Among 16 crystals of three elements, one is sought whose band gap lies within 0.200 eV of 4.795 eV. The band gap is obtained candidate by candidate from HSE06 calculations in the unnamed plane-wave code. Before these calculations, the structures were relaxed with PBE. The mean atomic mass of each candidate is already known and is listed below.

| candidate | mean atomic mass (u) |
|---|---|
| Hg3TeS2 (P3m1) | 132.2 |
| HfCdO3 (Cm) | 67.8 |
| Zr4AlN3 (P6_3/mmc) | 54.2 |
| SrBe3O4 (P-62c) | 22.3 |
| Ga3InO6 (R-3) | 42.0 |
| WTeO6 (P4mm) | 50.9 |
| YScO3 (I4/mcm) | 36.4 |
| Zr2Ta3N5 (R-3m) | 79.5 |
| MoSnS4 (Imma) | 57.1 |
| Ga3In2Sb5 (C2) | 104.8 |
| TiTaO4 (I-4m2) | 48.8 |
| Sc2GaN3 (Immm) | 33.6 |
| SnPbO3 (cubic perovskite) | 74.8 |
| ZrHfO4 (C2/m) | 55.6 |
| GeSnO2 (Imma) | 55.8 |
| AlGaO3 (Cm) | 28.9 |

Among crystals of three elements, a higher mean atomic mass has mostly gone with a smaller band gap in earlier results, and the choice is guided by this. HfCdO3 is taken first. Its band gap is 3.556 eV. The value lies below the target, so WTeO6, whose mean atomic mass of 50.9 u is lower, is calculated next, giving 1.859 eV. Contrary to the rule of thumb, WTeO6 lies further from the target, which shows that the mean atomic mass is not all that counts. With the result below the target, SrBe3O4 follows, having a mean atomic mass of 22.3 u, which is lower. Its result is 5.626 eV. The straight line through the two most recent results meets the target at a mean atomic mass of about 28.6 u. Nearest of the rest is AlGaO3, at 28.9 u, with a result of 4.750 eV. The result falls within the tolerance of the target, so this is the crystal being sought.